For VReMo2S8 (P-6m2), we search for the biaxial strain in the (0001) plane that gives a mean nearest-neighbour distance of 2.3933 Å within 0.0010 Å. The calculations use PBE+D3(BJ) in the unnamed code. Calculations are possible at -2, -1, 0, +1 and +2 % and at no intermediate or further settings.

The search begins at 0 %, where the result is 2.3826 Å. The value so far is too low. Since stretching a crystal usually moves its atoms apart, the next run moves to +1 %, which gives 2.3877 Å.

A linear estimate from the last two runs places the target near +2.1 %. We run at +2 %, the closest setting available, and obtain 2.3940 Å. With this value inside the tolerance, no further run is needed.